I search 17 crystals that contain mercury for a mean nearest-neighbour distance of 2.46 Å, allowing 0.02 Å. One candidate at a time, I compute the mean nearest-neighbour distance with PBEsol in VASP.

Known in advance is the mean atomic mass of each candidate, as follows.

```
candidate     structure  mean atomic mass (u)
Hg4TeSe2S         P-42m                 140.0
Zn2HgTe3           P3m1                 119.0
Mg5HgTe6             Cm                  90.6
Zn2CdHg3Te6          Cm                 134.2
ZnHg2PbS4           R3m                 100.2
Mn5HgTe4Se2        P3m1                  95.3
HgSnPb2Te3Se         Pm                 149.4
Mg4HgSe2S3          R3m                  55.2
MgCd2HgS4            P1                  72.2
InHg3            I4/mmm                 179.1
Cd2Hg2TeSe3          Pm                 123.8
Cd3HgTe4             Pm                 131.0
AlHgW2O8           C2/c                  60.3
CdHg3TeS3          P3m1                 117.2
GaInHgS4             P2                  73.3
Mg2CdHgTe4           Cm                 109.0
HgPbF4           P4/mmm                  80.6
```

I choose using a trend from earlier results for crystals that contain mercury: where the mean atomic mass is higher, the mean nearest-neighbour distance is mostly larger as well.

The first candidate is ZnHg2PbS4. Its mean nearest-neighbour distance is 2.50 Å.

The value is too high, so the next candidate is Mn5HgTe4Se2, with a lower mean atomic mass of 95.3 u. It yields 2.61 Å.

This is against the rule of thumb: Mn5HgTe4Se2 lies further from the target. Other factors besides the mean atomic mass matter, so I keep searching. To bring the value down I need a lower mean atomic mass, so I calculate GaInHgS4 (73.3 u) and find 2.38 Å.

The straight line through the last two results crosses the target at a mean atomic mass of about 81.0 u. I therefore calculate HgPbF4 (80.6 u), which gives 2.45 Å.

This crystal is the answer, and I need no further candidates.